Using LDA in VASP, we calculate the minimum direct gap of 13 films with (110) faces one by one until a value of 1.16 eV, within 0.10 eV, is found.

Earlier calculations provide the mean nearest-neighbour distance of each candidate, listed as follows.

```
candidate,crystal structure,film,mean nearest-neighbour distance (Å)
ZrSnS4(110),Imma,5.1 Å,2.42
InSb(110),zinc blende,9.1 Å,2.79
TiO2(110),–,"13 Å, O at the surface",1.86
Mg2Ge(110),antifluorite,13.5 Å,2.70
Ga3B2N5(110),–,"8 Å, B at the surface",1.70
CdTe(110),zinc blende,13.6 Å,2.75
Si2N2O(110),Cmc2_1,14.0 Å,1.65
ZnSnP2(110),I-42d,7.9 Å,2.36
MgZnO2(110),P4/mmm,6.3 Å,2.08
GaPO4(110),C222_1,14.5 Å,1.58
Na2S(110),antifluorite,20.3 Å,2.74
SiO2(110),C222_1,12.9 Å,1.59
ZnSnSb2(110),I-42d,4.4 Å,2.63
```

For films with (110) faces, earlier results indicate that the minimum direct gap is mostly smaller where the mean nearest-neighbour distance is larger. This trend guides the search.

The calculation begins with SiO2(110) and yields 2.17 eV. This is above the target, so a crystal with a larger mean nearest-neighbour distance is next: MgZnO2(110), with 2.08 Å. It gives 2.81 eV. The result for MgZnO2(110) moved away from the target, against the rule of thumb, so the mean nearest-neighbour distance is not the only factor. The search continues. Being above the target, the result calls for a larger mean nearest-neighbour distance. The next candidate, Na2S(110) at 2.74 Å, gives 2.33 eV. The value is too high. We therefore turn to InSb(110), whose mean nearest-neighbour distance is larger at 2.79 Å, and obtain 0.80 eV. Being below the target, the result calls for a smaller mean nearest-neighbour distance. The next candidate, CdTe(110) at 2.75 Å, gives 1.18 eV. This matches the target of 1.16 eV, so the search ends with this crystal.